# GaP (zinc blende): finding the right thickness of a film with (110) faces for a target mean nearest-neighbour distance

Here's the question. At what thickness of a film with (110) faces does the mean nearest-neighbour distance of GaP (zinc blende) reach 2.333 Å, within 0.001 Å? We answer it with PET-OMAD-S calculations in UPET. We can't pick any setting we like. We can run at 5.8, 9.6, 13.5 and 17.3 Å, and only there.

At 17.3 Å, the result is 2.340 Å. That's our starting point. The first run used the extreme setting. Its value came out too high. That leaves one direction. We try 9.6 Å and get 2.333 Å. That is inside the tolerance. We end the search after two runs.